Ge3Sn (P-4m2): finding the right share of Ge replaced by Al for a target lattice parameter c

What share of Ge replaced by Al puts the lattice parameter c of Ge3Sn (P-4m2) at 5.80 Å? Within 0.01 Å is good enough. We try settings one by one with GFN1-xTB in tblite. The choices are 0, 4.17, 8.33 and 16.67 %. Those are the only settings we can run.

At 0 %, the result is 5.89 Å. That's our starting point. Too high at the extreme setting. So we can drop that end and look only the other way. 8.33 % is next. The result is 5.80 Å. Close enough to 5.80 Å. We can stop.